The question was which of 14 crystals of space group C2/m had a formation energy of -0.431 eV/atom, within 0.090 eV/atom. I calculated the formation energy for one candidate at a time with MACE-MPA-0 in MACE. The mean nearest-neighbour distance of each candidate was already known from earlier calculations:

\begin{tabular}{lr}
\hline
candidate & mean nearest-neighbour distance (Å) \\
\hline
MgZn6O7 & 2.1509 \\
PdPt3Si8 & 2.4002 \\
HfPtSn2Se8 & 2.6131 \\
NiCu4 & 2.5310 \\
Zr3HfO8 & 2.2111 \\
Na2IrO3 & 2.1469 \\
SiGe3 & 2.4232 \\
MnFe2 & 2.4415 \\
TiRuBi2O6 & 2.0490 \\
Ba2Sn3O8 & 2.1699 \\
Fe4Ni3 & 2.4470 \\
Pd3PtSi8 & 2.4056 \\
NaSb2 & 2.9754 \\
Al6PtRu5 & 2.5800 \\
\hline
\end{tabular}

Among crystals of space group C2/m, earlier results showed mean nearest-neighbour distance and formation energy mostly rising together: a larger mean nearest-neighbour distance usually meant a higher formation energy. This guided the choice.

1. My first pick was SiGe3, with a result of 0.007 eV/atom.
2. Too high, so I moved to a smaller mean nearest-neighbour distance and tried PdPt3Si8, whose mean nearest-neighbour distance is 2.4002 Å. The result was -0.417 eV/atom.

With this crystal inside the tolerance, the search was complete after two runs.